Screening crystals of three elements for a chosen band gap

Among 11 crystals of three elements, I searched for one with a band gap within 0.2 eV of 4.0 eV, calculating the candidates one at a time with RPBE in SIESTA. The structures used here were relaxed beforehand with PBEsol. The known mean atomic mass of the candidates is as follows.

<table>
<tr><th>candidate</th><th>structure</th><th>mean atomic mass (u)</th></tr>
<tr><td>NaScO2</td><td>R-3m</td><td>24.99</td></tr>
<tr><td>MnFe2Si</td><td>Heusler</td><td>48.68</td></tr>
<tr><td>Ni3Cu3Sn2</td><td>Pm</td><td>75.52</td></tr>
<tr><td>In2AsP</td><td>Pm</td><td>83.88</td></tr>
<tr><td>CaWO4</td><td>I4_1/a</td><td>47.99</td></tr>
<tr><td>BaZr3O6</td><td>P4/mmm</td><td>50.70</td></tr>
<tr><td>ZnAl2S4</td><td>spinel</td><td>35.37</td></tr>
<tr><td>LuSbAs</td><td>C2</td><td>123.88</td></tr>
<tr><td>Ta2Cd2O7</td><td>Fd-3m</td><td>63.52</td></tr>
<tr><td>SiGe3O8</td><td>Immm</td><td>31.16</td></tr>
<tr><td>Al5GaP6</td><td>P3m1</td><td>32.54</td></tr>
</table>

For crystals of three elements, earlier results indicate that a higher mean atomic mass mostly goes with a smaller value of band gap, and I chose the candidates with this in mind.

A first run for BaZr3O6 gives 0.0 eV. Too low, so I looked for a lower mean atomic mass and took NaScO2 (24.99 u). The result is 4.1 eV. So this is the crystal that the search was meant to find, reached after two runs.